### Search for a target defect formation energy among point defects in crystals that contain cadmium

Among 8 point defects in crystals that contain cadmium, a crystal with a defect formation energy of 3.33 eV, within 0.10 eV, was sought by calculating the defect formation energy of one candidate after another with PBEsol in GPAW. The outward shift of the neighbours of each candidate is known from earlier calculations and is listed in the following table.

```
candidate	crystal structure	defect	mean outward shift of neighbours (Å)
Zn3CdSe2S2	Cmm2	Zn-on-Cd antisite, cell of 32 atoms	-0.1
CdHgSnS4	I-4	Sn-on-Hg antisite, cell of 35 atoms	0.2
Zn2CdHgS4	P3m1	Cd-on-Hg antisite, cell of 32 atoms	0.0
MnCd4S5	R3m	Cd vacancy (site 4 of 4), cell of 29 atoms	-0.1
ZnCdTeSe	P3m1	Te vacancy, cell of 35 atoms	-0.1
Cd6SeS5	P3m1	Cd vacancy (site 6 of 6), cell of 35 atoms	-0.3
Zn2Cd2TeSe3	P3m1	Cd vacancy (next to 4 Se), cell of 31 atoms	-0.2
CdSnO3	R32	Sn-on-Cd antisite, cell of 30 atoms	-0.1
```

For point defects in crystals that contain cadmium, earlier calculations indicate that the defect formation energy is mostly lower where the outward shift of the neighbours is larger. The search made use of this.

The search begins with the Zn-on-Cd antisite in Zn3CdSe2S2, which gives -0.35 eV.

The value being too low, the search turns to the Cd vacancy in Cd6SeS5, which has a smaller outward shift of the neighbours (-0.3 Å). Its calculated value is 3.32 eV.

Its result meets the target of 3.33 eV within the tolerance, which identifies it as the crystal sought.